Volume per atom of ZnRh2O4 (spinel) as a function of biaxial strain in the (001) plane

Target: a volume per atom of 11.23 Å³ for ZnRh2O4 (spinel), within 0.02 Å³. Setting varied: biaxial strain in the (001) plane. Method: PBE in VASP. Keep in mind that the calculations are available at -2, -1, 0, +1 and +2 % and at no other settings.

A first calculation at 0 % returns 11.43 Å³. The current value is too high, and stretching a crystal usually gives it more volume. This points to −2 % as the next setting. The run gives 11.22 Å³. That meets the target within the tolerance, which ends the search after two runs.